Task: find which of 12 crystals of space group Fm-3m has a density of states near the Fermi level of 0.950 states/eV per atom, within 0.040 states/eV per atom. Density of states near the Fermi level calculated one candidate at a time with LAK in VASP. Candidates with their volume per atom, as calculated before:

| candidate | volume per atom (Å³) |
|---|---|
| La2ScTiO6 | 13.2 |
| Si3Sn | 17.6 |
| Y6Al2N | 25.4 |
| Ta3Nb | 19.0 |
| NaNdZr2O6 | 14.3 |
| Sr2FeSnO6 | 12.6 |
| Y6Al2O | 25.1 |
| Ta3Mo | 18.2 |
| Ta3Ru | 17.4 |
| AlNi3 | 11.5 |
| Ge3Sn | 21.9 |
| Sr2TiBiO6 | 14.3 |

For crystals of space group Fm-3m, earlier results give a trend: where the volume per atom is larger, the density of states near the Fermi level is mostly higher. The choice of candidates follows this. Began with Si3Sn, which gives 0.488 states/eV per atom. This is too low, so the next candidate has a larger volume per atom: Y6Al2O, with 25.1 Å³. It gives 0.953 states/eV per atom. This is the crystal sought. Search closed.